Calculations at the optB86b-vdW level in VASP were used to locate the biaxial strain in the (001) plane at which Na3ClO (Pm-3m) attains a volume per atom of 18.096 Å³, to within 0.020 Å³. Runs can be carried out only at 0, +0.5, +1 and +1.5 %, with no intermediate settings.

We began at +1 %, which yields 18.394 Å³.

With the current value too high, the choice of the next setting follows from the fact that stretching a crystal usually gives it more volume. Accordingly, 0 % is calculated next and yields 18.096 Å³. This value is within the tolerance, so the search ends after two runs.